**Search among crystals that contain oxygen for a specified volume per atom**

This entry records the search for a crystal, among 14 crystals that contain oxygen, with a volume per atom of 9.291 Å³, within 0.200 Å³. The volume per atom is calculated with PBE in SIESTA 5.4.2, one candidate at a time. Each candidate is listed below with its previously known mean atomic mass.

```
candidate    structure  mean atomic mass (u)
GaCd2AgO4         P2/m                  58.3
ScAl2GaSiO8         Cm                  25.0
Li8HfO6            R-3                  22.0
Ir2RuWO8          Pmmm                  66.4
ScBiO3              Cm                  60.4
LiAgCO3             Pm                  29.1
BaSrPb2O6       P4/mmm                  73.5
InAgO2            R-3m                  63.7
YTaO4            P-4m2                  55.6
Sc2AlGaO6           R3                  28.3
Na2SeO4           Fddd                  27.0
MgCdO2              Cm                  42.2
PdPbO2            Imma                  86.4
Zr2SnPbO6       P4/mmm                  60.4
```

Among crystals that contain oxygen, earlier results indicate that a higher mean atomic mass mostly goes with a larger volume per atom. The choice of candidates follows this trend. The first candidate is GaCd2AgO4, whose volume per atom comes out as 12.945 Å³. That is too high, so the next candidate has a lower mean atomic mass: ScAl2GaSiO8, at 25.0 u. It gives 10.250 Å³. With the value too high, Li8HfO6 is chosen next for its lower mean atomic mass of 22.0 u. The calculation returns 9.197 Å³. With this result inside the tolerance, the crystal sought has been found after three runs.